The aim is to find the biaxial strain in the (0001) plane that brings the volume per atom of TiCrSiN (R3m) to 11.35 Å³, to within 0.03 Å³. Each run is a calculation with MACE-MPA-0 in MACE. Calculations are available only at -2, -1, 0, +1 and +2 %.

Starting at -1 %, the result is 11.26 Å³. The value found up to this point is too low. Stretching a crystal usually gives it more volume, so the search moves to +1 %, where the result is 11.55 Å³. By a linear estimate from the last two runs, the target lies at about -0.4 %. The closest setting that can be used is 0 %, and it gives 11.41 Å³. The settings -1 % and 0 % are neighbours, and the target of 11.35 Å³ lies between their results, yet neither result falls within the tolerance. The closer of the two is 0 %, with 11.41 Å³. A straight line between the two results would reach the target at about -0.4 %.